### Screening crystals of space group Fdd2 by minimum direct gap

To find a minimum direct gap of 5.4 eV, within 0.1 eV, among 13 crystals of space group Fdd2, we evaluate the candidates one at a time with PBEsol in VASP.

Previous calculations fix the formation energy of every candidate. The table below gathers these results.

| candidate | formation energy (eV/atom) |
|---|---|
| P2S5 | -0.07 |
| Ca3P4 | -1.00 |
| P2O5 | -2.05 |
| NaLiH4N2 | -0.48 |
| Bi2O3 | -1.21 |
| Ta2Te2Se9 | -0.24 |
| Cs2Te | -0.97 |
| As2O5 | -1.00 |
| NaBiTe2 | -0.48 |
| Au2GeS3 | -0.10 |
| Sr3Sb4 | -0.84 |
| ZrP2S6 | -0.69 |
| Ta2Te2O9 | -2.01 |

Among crystals of space group Fdd2, a higher formation energy mostly goes with a smaller minimum direct gap, as earlier results show. The search uses this to pick candidates.

The search starts with Sr3Sb4, whose minimum direct gap comes out at 0.3 eV. The result falls short of the target. We turn to a crystal with a lower formation energy, P2O5 with -2.05 eV/atom, and obtain 5.4 eV. This matches the target of 5.4 eV, and the search stops after two runs.